Which of 11 crystals of four elements reaches a minimum direct gap of 4.790 eV, within 0.100 eV? To answer this, I computed the minimum direct gap of one candidate at a time with HSEsol in VASP. All calculations start from structures that I relaxed previously with r2SCAN. For all candidates the mean atomic mass is available beforehand. I list it in the following table.

| candidate | mean atomic mass (u) |
|---|---|
| CdCu2GeTe4 (I-4) | 102.8 |
| Rb2KAsF6 (Fm-3m) | 39.9 |
| AlGaIn2O6 (Cm) | 42.2 |
| Ca2TiSnO6 (Fm-3m) | 34.3 |
| Al2SiGeO7 (Cm) | 24.2 |
| CaTiPb2O6 (P4mm) | 59.8 |
| BaCaZr2O6 (Cmmm) | 45.6 |
| Al2Ga4As3P3 (P1) | 54.2 |
| YAl2GaN4 (Pm) | 33.6 |
| Zn3Cd3Se2S4 (P3m1) | 68.3 |
| Y3Sc2Al3N8 (Cm) | 34.4 |

I chose candidates using a trend seen in earlier results for crystals of four elements: those with a higher mean atomic mass mostly have a smaller minimum direct gap. I began with CaTiPb2O6 and found a minimum direct gap of 3.025 eV. This is too low, so I turned to a crystal with a lower mean atomic mass: Ca2TiSnO6, whose mean atomic mass is 34.3 u. It gave 4.839 eV. This matches the target of 4.790 eV within the tolerance, so the search ended here after two runs.